Which of 9 crystals of space group I4/mcm comes to a band gap of 1.762 eV, within 0.080 eV, is found by calculating the candidates one after another with mBJ in VASP. Before these calculations, each structure was relaxed with another method, r2SCAN.

To guide the choice, the table below gives the mean atomic mass of each candidate, which is known in advance.

| candidate | mean atomic mass (u) |
|---|---|
| InTlSe2 | 119 |
| BaZrO3 | 55 |
| TlTe | 166 |
| ScBiO3 | 60 |
| InTlS2 | 96 |
| InTlTe2 | 144 |
| SrSnO3 | 51 |
| TlS | 118 |
| InAgI2 | 119 |

The choice of candidates is guided by what earlier results show for crystals of space group I4/mcm: a higher mean atomic mass usually comes with a smaller band gap.

Starting with InTlSe2, we find a band gap of 1.360 eV.

To bring the value up toward the target, we take InTlS2, with a lower mean atomic mass of 96 u. Its result is 1.717 eV.

This result is within the tolerance, and so this crystal is the answer to the search.